The question here is at which biaxial strain in the (110) plane the density of ScNbSi2O8 (I-4m2) reaches 4.375 g/cm³, within 0.009 g/cm³. I answer it with calculations using PBEsol in Quantum ESPRESSO 7.5. The setup allows runs at -3.6, -2.4, -1.2 and 0 %, with no settings in between or beyond these.

At 0 % the result is 4.300 g/cm³. So far the result is too low. It is known that stretching a crystal usually lowers its density. That points to -1.2 % as the next setting, and it gives 4.345 g/cm³.

Linearly, the last two runs point to about -2.0 %. The run at -2.4 %, as close as the settings allow, gives 4.391 g/cm³. The target of 4.375 g/cm³ sits between the results for -2.4 % and -1.2 %, two neighbouring settings, and neither result is close enough. So the search stops here without a match. The closest run is -2.4 %, which gives 4.391 g/cm³. A straight line between the two results would cross the target at about -2.0 %.

For reference, here are all of these runs in the order they were carried out.

| strain (%) | density (g/cm³) |
|---|---|
| 0 | 4.300 |
| -1.2 | 4.345 |
| -2.4 | 4.391 |